For CaMnSi (P4/nmm), we look for the thickness of a film with (100) faces that gives a work function of 3.136 eV, to within 0.040 eV. Each run is a PBE calculation in GPAW 26.7.0. We can carry out runs at 3.9, 5.9, 7.9 and 9.8 Å and at no other settings.

Starting at 7.9 Å, we find 3.264 eV. This is too high, and a single run does not tell us which way to go. A second run at 9.8 Å gives 3.375 eV.

The last step went the wrong way, so we turn to 5.9 Å, on the other side. This gives 3.159 eV. That is close enough to the target of 3.136 eV, so we stop.